# Finding the pressure that gives GaInN2 (P3m1) a wanted density

At which pressure does the density of GaInN2 (P3m1) reach 6.528 g/cm³, within 0.020 g/cm³? This is answered with r2SCAN calculations in VASP 6.6.1. Possible runs are restricted to the settings 0, 2, 4, 6 and 8 GPa.

We start at 4 GPa and obtain 6.689 g/cm³. So far the result is too high. From physics we know that pressure raises the density. Following that, the next run is at 2 GPa, which gives 6.611 g/cm³.

The linear estimate from the last two runs is about -0.1 GPa. The nearest setting that can be used is 0 GPa. It gives 6.530 g/cm³. This is within the tolerance, so the search stops here.

For reference, here are the runs described above, listed in the order they were done.

| pressure (GPa) | density (g/cm³) |
|---|---|
| 4 | 6.689 |
| 2 | 6.611 |
| 0 | 6.530 |